Which biaxial strain in the (0001) plane gives Cd3TeSe2 (P3m1) a minimum direct gap of 0.63 eV, within 0.01 eV? To find out, we ran r2SCAN calculations in the unnamed code at several settings. The available settings for this search are 0, +1, +2 and +3 %, so the answer has to be taken from these alone.

Starting at 0 %, we obtain 0.56 eV.

Since the value from the first run is too low and that run already used the end of the range, every remaining candidate lies on one side. The next candidate, +1 %, gives 0.59 eV.

A straight line through the last two runs reaches the target at about +2.3 %. The nearest available setting is +2 %, which gives 0.62 eV.

The result is close enough to the target of 0.63 eV, and the search stops after three runs.